**Finding the share of Na replaced by Ag that gives NaLiS (half-Heusler) a chosen mean nearest-neighbour distance**

My aim was to find the share of Na replaced by Ag for which the mean nearest-neighbour distance of NaLiS (half-Heusler) comes to 2.56 Å with an accuracy of 0.01 Å. I did this with PET-OMAD-S in UPET. The settings available to me were 0, 25, 50 and 75 %, and no others.

At 0 %, where I began, the value came out as 2.66 Å. Since I had started at one end of the range and the result was too high, I could only move in one direction. I chose 25 % next, and it gave 2.62 Å. The last step went the right way but not far enough, so I went further on to 50 %. This gave 2.59 Å. From a linear estimate based on the last two runs, the target should be at about 75 %. I ran the closest available setting, 75 %, and got 2.56 Å. Because this result is within the tolerance of the target, I did not need any further runs.